We are looking for a crystal with a density of 8.5 g/cm³, give or take 0.3 g/cm³, among 13 crystals of space group P6_3/mmc. Each candidate is calculated in turn with BLYP+D3(BJ), using VASP 6.6.1.

Each candidate's mean atomic mass is already on hand and is given in the table below.

```
candidate  mean atomic mass (u)
Ge                         72.6
Rb                         85.5
BN                         12.4
SrO                        51.8
ScTe                       86.3
MoS2                       53.4
Fe2Ge                      61.4
Rh                        102.9
C                          12.0
Mg                         24.3
Al                         27.0
Cu                         63.5
MoTe2                     117.0
```

For crystals of space group P6_3/mmc, earlier data show a higher density mostly accompanying a higher mean atomic mass. That trend informs which candidate comes next.

Starting with C: 3.5 g/cm³. The value falls short, so we pick Fe2Ge, with a higher mean atomic mass of 61.4 u. Result: 8.5 g/cm³. This is the crystal we were looking for, so the search stops here.